**Required pressure for a given mean nearest-neighbour distance of Mg2ZnCdO4 (R-3m)**

This memo records a search for the pressure at which Mg2ZnCdO4 (R-3m) reaches a mean nearest-neighbour distance of 2.1347 Å, give or take 0.0040 Å. All runs use r2SCAN in VASP. My runs are limited to 0, 5, 10 and 15 GPa.

A first calculation at 5 GPa yields 2.1273 Å.

The value so far is too low. Since pressure usually brings the atoms closer together, I moved to 0 GPa, which gave 2.1480 Å.

No setting meets the target. The target of 2.1347 Å lies between the results for 0 GPa and 5 GPa, which are neighbours, but neither is within tolerance. The closest is 5 GPa with 2.1273 Å. A straight line between the two results reaches 2.1347 Å at about 3.2 GPa.